The aim is to find which of 14 crystals that contain nickel has a density of 10.3 g/cm³, within 0.3 g/cm³. The density is calculated for one candidate at a time with SevenNet-0 in SevenNet.

The following table gives the known mean atomic mass of every candidate.

| candidate | structure | mean atomic mass (u) |
|---|---|---|
| ZnNi | CsCl type | 62 |
| Fe4Ni5Pt | P2/m | 71 |
| Ni2Sn | P6_3/mmc | 79 |
| YTiCoNi | Pmc2_1 | 64 |
| MnFeNi6 | Cmmm | 58 |
| Y2AlNiO6 | R-3 | 36 |
| MnZnNiRh | Pmmm | 70 |
| NiAuPd4Sn2 | Pmmm | 115 |
| NiPt5Si5Ge | Pm | 104 |
| Co2NiRuSi8 | C2/m | 42 |
| Rb2Ni3S4 | Fmmm | 53 |
| Mg2Ni2Sn | P4/mbm | 57 |
| NiCuPd4Sn2 | Pmmm | 98 |
| In2Ni3Ag | I4mm | 86 |

For crystals that contain nickel, earlier results indicate that the density is mostly higher when the mean atomic mass is higher. This rule guided the next choice.

Starting with NiPt5Si5Ge, the calculated density is 11.7 g/cm³.

The value is above the target, and In2Ni3Ag, with a lower mean atomic mass of 86 u, is tried next. It gives 8.7 g/cm³.

A straight line through the last two results puts the target at a mean atomic mass of about 96 u. Of the candidates left, NiCuPd4Sn2 comes nearest, with 98 u, and it gives 10.4 g/cm³.

The result matches the target of 10.3 g/cm³, so this is the crystal sought. The search took three runs.